**A screen of crystals of space group I-4m2 by minimum direct gap**

The question addressed here is which of 11 crystals of space group I-4m2 reaches a minimum direct gap of 0.988 eV, allowing a deviation of 0.200 eV. Candidates were calculated singly with r2SCAN in VASP. Earlier calculations provide the volume per atom for every candidate, as given in the following table.

| candidate | volume per atom (Å³) |
|---|---|
| Al2BSb3 | 25.6 |
| Mg3Be2Se4S | 21.6 |
| Al3Ga2In2As7 | 24.3 |
| Zn3Se2S | 21.6 |
| Zn2CdSeS2 | 22.5 |
| YTaSiGeO8 | 11.5 |
| HfSiO4 | 11.2 |
| AlGa2SbAs2 | 24.8 |
| Ga4InN5 | 12.2 |
| Sc2H2C | 17.2 |
| Sc2AsPO8 | 11.1 |

Among crystals of space group I-4m2, a larger volume per atom has in earlier results mostly gone together with a smaller minimum direct gap, and the search makes use of this.

For HfSiO4, the first candidate, the calculated minimum direct gap is 4.513 eV. To lower the result, a candidate with a larger volume per atom is needed. Al2BSb3, at 25.6 Å³, gives 0.309 eV. Linear estimate from the last two results: a volume per atom of about 23.3 Å³. The closest remaining candidate is Zn2CdSeS2, at 22.5 Å³. It gives 1.819 eV. Linear estimate from the last two points: target at a volume per atom of about 24.2 Å³. Closest remaining candidate: Al3Ga2In2As7, at 24.3 Å³. Result: 1.236 eV. The last two results define a straight line. It reaches the target at a volume per atom of about 25.1 Å³. Among those left, AlGa2SbAs2 is closest, at 24.8 Å³, and gives 0.689 eV. The search ends here without a match. Going by the results so far and the rule that guided the search, the wanted crystal should have a volume per atom between 24.3 Å³ and 24.8 Å³, but none of the untried candidates falls in that range. The closest result was that of Al3Ga2In2As7, at 1.236 eV.